**Selecting among crystals of space group C2/m by formation energy**

The search looks among 16 crystals of space group C2/m for one with a formation energy of -1.279 eV/atom, within 0.060 eV/atom. Candidates are calculated one by one with PBE+D3(BJ) in GPAW. Below, each candidate is listed with its known mean atomic mass.

<table>
<tr><th>candidate</th><th>mean atomic mass (u)</th></tr>
<tr><td>AuBiCl4</td><td>91</td></tr>
<tr><td>Sb2Te2O</td><td>103</td></tr>
<tr><td>Zr2HfVSe8</td><td>87</td></tr>
<tr><td>Sb6Te8S</td><td>119</td></tr>
<tr><td>P2S3</td><td>32</td></tr>
<tr><td>NbWSeS3</td><td>75</td></tr>
<tr><td>InBiSe3</td><td>112</td></tr>
<tr><td>Sb4Se3S3</td><td>82</td></tr>
<tr><td>Hf2SnS6</td><td>74</td></tr>
<tr><td>PtSn3Te8</td><td>131</td></tr>
<tr><td>Bi4AsTe4Cl</td><td>146</td></tr>
<tr><td>CaCdBr4</td><td>79</td></tr>
<tr><td>TaPtSe2S2</td><td>100</td></tr>
<tr><td>Bi2Sb4Te3Se6</td><td>117</td></tr>
<tr><td>ReMoSe2S2</td><td>84</td></tr>
<tr><td>ZrHfS4</td><td>66</td></tr>
</table>

Among crystals of space group C2/m, a higher mean atomic mass has mostly gone with a higher formation energy in earlier results. The search uses this to pick the next candidate.

1. The search starts with AuBiCl4, which gives -0.674 eV/atom.
2. Since the value is above the target, ZrHfS4 is chosen for its lower mean atomic mass of 66 u. Its result is -1.696 eV/atom.
3. The last two results, joined by a straight line, point to a mean atomic mass of about 76 u. NbWSeS3, at 75 u, is the closest left and gives -0.971 eV/atom.
4. A straight line through the last two points suggests a mean atomic mass of about 71 u, so Hf2SnS6, with 74 u, is next. It gives -1.284 eV/atom.

This crystal meets the target of -1.279 eV/atom, so the search stops here.